Using PBEsol in VASP, we look for the biaxial strain in the (010) plane that brings the in-plane stress of Zr5Hf2N7 (C2/m) to −11.1 GPa, within 1.0 GPa. The set of allowed settings is limited to -2.4, -1.2, +1.2 and +2.4 %.

The search begins with a run at −2.4 %, which gives −14.0 GPa.

We know that more stretching needs more tensile stress. With the current value too low, this points to +1.2 % as the next setting, which gives 5.9 GPa.

One result at −2.4 % and one at +1.2 % enclose the target. The next step is −1.2 %, between them, with a result of −6.6 GPa.

The search ends without a match. Between −2.4 % and −1.2 % the result passes −11.1 GPa, yet both values stay outside the tolerance. The best available choice is −2.4 %, which gives −14.0 GPa. A linear estimate places the target at about −1.9 %.